## The band gap of crystals that contain indium: a search for a given value

Among 10 crystals that contain indium, a crystal with a band gap of 2.249 eV within 0.070 eV is sought. The candidates are calculated one after another with WC in GPAW. The geometries used here had been obtained beforehand by relaxation with PBE. The mean atomic mass is already known for each candidate and is listed in the following table.

```
candidate,structure,mean atomic mass (u)
InTe,Pnnm,121.2
LuIn3O6,Cm,61.5
AlInO3,R32,38.0
YInN2,R-3m,57.9
In3SbS4,I-43m,74.3
Al3InP4,P-43m,40.0
AlIn3Sb2P2,Pmm2,84.6
Mg2InAu,Pmm2,90.1
ZrHfIn2Si2,P-3m1,92.6
Ga2InP3,Cm,57.9
```

The choice of candidates was guided by earlier results for crystals that contain indium, according to which those with a higher mean atomic mass mostly show a smaller band gap. The first candidate is Ga2InP3, for which a band gap of 0.699 eV is obtained. This result is too low, so a crystal with a lower mean atomic mass is taken next: AlInO3, with a mean atomic mass of 38.0 u. It gives 2.256 eV. The target of 2.249 eV is reached within the tolerance, and the search was completed after two runs with this crystal.